## Crystals that contain tantalum: looking for a given transverse speed of sound

We are looking for a crystal among 11 crystals that contain tantalum whose transverse speed of sound is 4.709 km/s, give or take 0.080 km/s. Each candidate is calculated separately with PET-OMat-S in UPET 0.3.1. From earlier calculations we already know the volume per atom of every candidate. The values are collected here:

| candidate | structure | volume per atom (Å³) |
|---|---|---|
| TaNb3N4 | Pmm2 | 11.07 |
| TaNi3 | I4/mmm | 12.31 |
| TaRe2WP4 | Amm2 | 14.71 |
| TiTaW2 | Cmm2 | 16.79 |
| HfTa2VO8 | C222 | 13.48 |
| HfTa3C4 | Pm-3m | 11.50 |
| Na2TaO3 | C2/m | 12.05 |
| HfTaNbC3 | P-3m1 | 11.68 |
| Ta6GaPb | Pm-3 | 18.48 |
| TaVAsP | Imm2 | 15.67 |
| TaSeN | P4/nmm | 14.17 |

Within crystals that contain tantalum, earlier results link the two properties. Crystals with a larger volume per atom mostly have a lower transverse speed of sound, and we pick the next candidate with this in mind. The search begins with TaVAsP. Its transverse speed of sound is 3.213 km/s. That is too low, so we move to a crystal with a smaller volume per atom: HfTa3C4, at 11.50 Å³. It gives 3.649 km/s. Too low. We pick TaNb3N4, whose volume per atom is smaller at 11.07 Å³, and obtain 4.737 km/s. This crystal meets the target of 4.709 km/s within the tolerance, so we stop after three runs.